Tuning the mean nearest-neighbour distance of In2AsP (P-4m2) by biaxial strain in the (001) plane

At which biaxial strain in the (001) plane does In2AsP (P-4m2) reach a mean nearest-neighbour distance of 2.595 Å, within 0.002 Å? We determine this by PBEsol calculations with the unnamed code. Keep in mind that calculations are possible at -2.4, -1.2, 0, +1.2 and +2.4 % and at no other settings.

The first run, at 0 %, gives 2.576 Å. Known from physics: stretching a crystal usually moves its atoms apart. With the current value too low, the search moves to +1.2 % and obtains 2.586 Å. Drawing a straight line through the last two results, we expect the target near +2.3 %. The closest setting we can use is +2.4 %. It gives 2.595 Å. The target is reached within the tolerance after three runs, and the search is complete.